Among 11 crystals of space group C2/m, one with a minimum direct gap of 0.630 eV, within 0.090 eV, is sought. The minimum direct gap is calculated for one candidate at a time at the PBE level with CP2K 2026.2. Values of the mean nearest-neighbour distance from earlier calculations are given below for all candidates.

```
candidate  mean nearest-neighbour distance (Å)
V2CdO6                                    1.78
ScInO3                                    2.07
NaSn2BiO6                                 2.08
HfSn3O8                                   2.09
ZrHf3S8                                   2.51
MgV2O6                                    1.75
Ag2SiPbS4                                 2.50
ZrHf3O8                                   2.08
Ga4SiO8                                   1.85
YGaInN3                                   2.21
LaLuCu2O4                                 1.96
```

Among crystals of space group C2/m, a smaller minimum direct gap has mostly been found together with a larger mean nearest-neighbour distance in earlier work. The selection is guided accordingly.

1. ScInO3 is calculated first and gives 2.774 eV.
2. As the result is too high, ZrHf3S8 is calculated next, its mean nearest-neighbour distance of 2.51 Å being larger. It yields 0.447 eV.
3. A straight line through the last two results places the target at a mean nearest-neighbour distance of about 2.48 Å. Of the remaining candidates, Ag2SiPbS4 (2.50 Å) lies closest and gives 0.603 eV.

This crystal is therefore the one sought, and the search was ended after three runs.